Crystals of space group P6_3/mmc with a given effective electron mass

This entry searches 9 crystals of space group P6_3/mmc for an effective electron mass of 0.48 mₑ within 0.01 mₑ. Each candidate is calculated in turn with r2SCAN in VASP 6.6.1. Structures used here come from an earlier relaxation with PBEsol. The table lists the minimum direct gap of every candidate, taken from earlier calculations.

| candidate | minimum direct gap (eV) |
|---|---|
| GaAgO2 | 2.353 |
| AlInS3 | 1.838 |
| NaNbSe2 | 1.389 |
| LiNbO2 | 1.818 |
| GaInO3 | 2.410 |
| AlAgO2 | 3.154 |
| NaNbS2 | 1.623 |
| Zn2Al2O5 | 2.673 |
| GaCuO2 | 2.147 |

In earlier results for crystals of space group P6_3/mmc, those whose minimum direct gap is larger mostly have a smaller effective electron mass. The selection follows this rule, restricted to crystals of space group P6_3/mmc.

The search begins with GaAgO2, whose effective electron mass comes out at 0.35 mₑ. The result falls short of the target. Next is GaCuO2, whose minimum direct gap is smaller at 2.147 eV, and it gives 0.48 mₑ. This crystal is the one that was looked for. No further candidates are checked.